### Band gap of B2PN (P-4m2) as a function of strain along [001] under uniaxial stress

The strain along [001] under uniaxial stress required for B2PN (P-4m2) to have a band gap of 0.69 eV, within a tolerance of 0.01 eV, is found through a series of rSCAN calculations in Quantum ESPRESSO. The crystal structures were relaxed beforehand with r2SCAN. Runs can be carried out at 0, +1.5, +3 and +4.5 %, and at no other setting.

The first run, at +4.5 %, gives 0.82 eV. The value from the first run, made at the end of the available range, is too high. The search accordingly moves to the settings that remain on one side, beginning with +1.5 %, which gives 0.75 eV.

A linear estimate from the last two results places the target near -1.1 %. The closest setting available, 0 %, yields 0.70 eV. With the result inside the tolerance, the search is complete after three runs.